Calculations with r2SCAN+D3(BJ) in GPAW are used to find a share of Ag replaced by Na for AgBr (rock salt). At that setting, the density should equal 3.769 g/cm³ within 0.200 g/cm³. The choice of setting is limited. A run can be made at 0, 50, 75 and 100 % only.

The search starts at 100 %, which gives 3.339 g/cm³. The value from the first run is too low. That run used the outermost setting, so nothing lies further in that direction. We therefore turn to 50 %, and obtain 4.940 g/cm³. On a linear estimate, the target lies at about 87 %. The nearest setting we can use is 75 %. There the value is 4.133 g/cm³. Neither 75 % nor 100 % gives a result within the tolerance, although the target of 3.769 g/cm³ lies between them. No other setting lies in between. The closest result is 4.133 g/cm³, from 75 %. A straight line between the two points meets the target near 86 %.